For TaNbN2 (Cm), we look for the strain along [001] under uniaxial stress at which the density comes to 11.01 g/cm³, allowing 0.01 g/cm³ either way. We use PET-OMAD-S in UPET 0.3.1 for each calculation. For this question, the runs are limited to -1.2, 0, +1.2 and +2.4 %. Other settings cannot be computed here.

The first run, at +1.2 %, gives 11.07 g/cm³. The value so far is too high. Since stretching a crystal usually lowers its density, the next run uses +2.4 %, and it gives 11.01 g/cm³. This falls within the tolerance, so the search is finished.